The density of CdO (wurtzite) should come to 6.19 g/cm³, within 0.01 g/cm³. The question is which biaxial strain in the (11-20) plane achieves this, and PET-OMat-S calculations in UPET 0.3.1 settle it. The calculations could be run only at -2, -1, 0, +1 and +2 %.

At 0 %, the first calculation yields 6.24 g/cm³. The value stands too high at this point. Because stretching a crystal usually lowers its density, the right move is clear. The search goes to +2 %. There it finds 6.15 g/cm³.

Drawing a straight line through the last two results points to about +1.1 %. The closest setting we can use is +1 %. It gives 6.20 g/cm³. It lies within the tolerance of the target. No further run is needed.